### Mean nearest-neighbour distance of BP (wurtzite) as a function of biaxial strain in the (11-20) plane

Task: find the biaxial strain in the (11-20) plane that brings the mean nearest-neighbour distance of BP (wurtzite) to 1.961 Å (tolerance 0.002 Å). Method: SevenNet-0, program: SevenNet. Only the following settings are available for calculation: -3.6, -2.4, -1.2 and 0 %.

First run: -3.6 %, result 1.927 Å. The last result is too low, and stretching a crystal usually moves its atoms apart. Accordingly, -1.2 % is tried next. It yields 1.950 Å. Fitting a straight line to the last two runs gives roughly -0.1 %. The closest setting is 0 %, where the value is 1.962 Å. The tolerance is met, so no further run is needed.

All runs are summarised below, in the order of execution.

| strain (%) | mean nearest-neighbour distance (Å) |
|---|---|
| -3.6 | 1.927 |
| -1.2 | 1.950 |
| 0 | 1.962 |